## Which shear strain between [001] and [100] gives TiPdGe2 (Pmn2_1) the mean nearest-neighbour distance we want?

The task is to find the shear strain between [001] and [100] at which TiPdGe2 (Pmn2_1) has a mean nearest-neighbour distance of 2.562 Å, within 0.001 Å. I use PET-OMAD-S in UPET for the calculations. Keep in mind that the calculations cover just 0, +1.12, +2.25 and +3.38 %. Values in between were not computed.

I begin with 0 %, which yields 2.568 Å. Because the first setting was already the last one available in its direction, a value that is too high leaves me with one side to search. I pick +1.12 % and obtain 2.565 Å. A straight line through the last two runs reaches the target at about +2.2 %. The nearest setting available is +2.25 %, and it gives 2.562 Å. That is within the tolerance, which ends the search.